Which of 13 crystals of space group R3m that contain oxygen had a volume per atom of 12.219 Å³, within 0.200 Å³? To find out, we calculated the volume per atom of one candidate at a time, using PET-MAD-S 1.6+D3(BJ) in UPET 0.3.1. The mean atomic mass of each candidate was known beforehand and is listed below.

| candidate | mean atomic mass (u) |
|---|---|
| ZnGaTlO4 | 57.6 |
| SrZrO3 | 45.4 |
| ZnSnO3 | 46.4 |
| ZnAlGaO4 | 32.3 |
| KNbO3 | 36.0 |
| AlGaO3 | 28.9 |
| KBrO3 | 33.4 |
| InGaZnO4 | 44.8 |
| SrTiO3 | 36.7 |
| Al2O3 | 20.4 |
| SrHfO3 | 62.8 |
| NaNbO3 | 32.8 |
| ScZnGaO4 | 34.9 |

Our choice was guided by earlier results for crystals of space group R3m that contain oxygen. In those, a higher mean atomic mass had mostly come with a larger volume per atom.

1. As the first candidate we took SrHfO3. The result was 13.845 Å³.
2. The result was above the target. We therefore picked ZnGaTlO4, with a lower mean atomic mass of 57.6 u, and got 12.117 Å³.

Since this matched the target of 12.219 Å³ closely enough, we had found the crystal we wanted.